Here is the question. Which of these 10 films with (100) faces that contain niobium has a density of states near the Fermi level of 1.5 states/eV per atom, within 0.1 states/eV per atom? We calculate the density of states near the Fermi level one candidate at a time, with PBE in VASP 6.6.1. Here is the mean nearest-neighbour distance of each candidate. We know these from earlier calculations.

| candidate | crystal structure | film | mean nearest-neighbour distance (Å) |
|---|---|---|---|
| TiTa2NbSi4(100) | – | 7 Å, Nb at the surface | 2.5818 |
| Nb2Al3W3(100) | – | 8 Å, W at the surface | 2.7132 |
| NbNi2Ge(100) | Pmmn | 4.0 Å | 2.4398 |
| TiNb(100) | Cmmm | 9.8 Å | 2.7559 |
| TiNbNi2Si4(100) | – | 8 Å, Nb at the surface | 2.4035 |
| Ta2NbMo3(100) | – | 10 Å, Nb at the surface | 2.6989 |
| NbCr3C4(100) | C2/m | 9.6 Å | 1.9350 |
| TaNbN(100) | P4/nmm | 4.7 Å | 2.0789 |
| Nb3W3Se2O10(100) | – | 11 Å, Se at the surface | 2.0738 |
| TiNbSi2(100) | Immm | 3.6 Å | 2.5412 |

Among films with (100) faces that contain niobium, earlier results link the two properties. A larger mean nearest-neighbour distance mostly comes with a higher density of states near the Fermi level. That guides the next choice.

The search begins with NbCr3C4(100). Its density of states near the Fermi level is 0.7 states/eV per atom. The result is too low, so the next mean nearest-neighbour distance should be larger. TiTa2NbSi4(100) has 2.5818 Å. It gives 0.8 states/eV per atom. The value is below the target. Next comes a crystal with a larger mean nearest-neighbour distance: TiNb(100), at 2.7559 Å. Its result is 1.5 states/eV per atom. So TiNb(100) is the answer. Its value of 1.5 states/eV per atom lies within the tolerance.